Picking a crystal by its Fermi velocity from crystals of space group Cmmm

Here we have 8 crystals of space group Cmmm, and we look for one with a Fermi velocity of 3.7 ×10⁵ m/s, within 0.1 ×10⁵ m/s. The Fermi velocity is calculated for one candidate at a time with PBE in GPAW. A different method, PBEsol, was used earlier to relax the crystal structures. The mean atomic mass is already known for every candidate. Here it is:

```
candidate,mean atomic mass (u)
MnAu3,161
TiW,116
HfTiSi2,71
Co2NiRu,69
MnAg3,95
FeCo,57
VRe3,152
MnCu3,61
```

Earlier results for crystals of space group Cmmm show that those with a higher mean atomic mass mostly have a higher Fermi velocity. We use this to guide our choice.

1. For VRe3, the first one we try, the Fermi velocity is 5.3 ×10⁵ m/s.
2. Since the result is too high, the next candidate should have a lower mean atomic mass. We take MnAg3 (95 u) and get 5.3 ×10⁵ m/s.
3. To bring the value down, we go to a crystal with a lower mean atomic mass: FeCo, at 57 u. This gives 3.7 ×10⁵ m/s.

This crystal matches the target of 3.7 ×10⁵ m/s, so we are done after three runs.